Reaching a set Poisson's ratio in PbSe (rock salt) by changing the share of Pb replaced by Cd

For PbSe (rock salt), which share of Pb replaced by Cd brings the Poisson's ratio to 0.291, within 0.002? We calculate it with PBE, using VASP. The available runs are at 0, 25, 50, 75 and 100 % only.

The first calculation is at 100 %, and it gives 0.306.
The first run used an end of the available range and gave a value above the target. Only settings on one side remain, so 75 % is run next. It gives 0.296.
Good direction, not there yet. Going further to 50 % gives 0.291.
This is close enough to 0.291, within the tolerance. The search ends after three runs.